Identifying which of the crystals of space group P-42m meets a set effective electron mass

Calculations with PBE in CP2K were run on one candidate at a time to find which of 10 crystals of space group P-42m had an effective electron mass of 0.21 mₑ, within 0.01 mₑ.

Earlier calculations had already given minimum direct gap for every candidate. These values are listed below.

\begin{tabular}{lr}
\hline
candidate & minimum direct gap (eV) \\
\hline
ScAl2GaN4 & 3.252 \\
Zr2HfTiO8 & 3.394 \\
ZrHf3Se8 & 0.436 \\
ScGa6InN8 & 1.508 \\
YGa6InN8 & 1.258 \\
YGa2InN4 & 1.231 \\
Y2GaInN4 & 0.435 \\
YAl2InN4 & 1.773 \\
ScAl2InN4 & 2.502 \\
GaInB2N4 & 1.742 \\
\hline
\end{tabular}

In earlier results for crystals of space group P-42m, a larger effective electron mass was mostly found where the minimum direct gap was larger. This trend guided the search. The first candidate was YGa6InN8, with an effective electron mass of 0.14 mₑ. Being too low, the value called for a crystal with a larger minimum direct gap. ScGa6InN8, at 1.508 eV, was chosen and gave 0.17 mₑ. The last two results, joined by a straight line, suggested a minimum direct gap of about 1.841 eV. The next run was therefore for YAl2InN4, at 1.773 eV, and gave 0.22 mₑ. Its result lay close enough to the target of 0.21 mₑ, so this was the crystal that was looked for.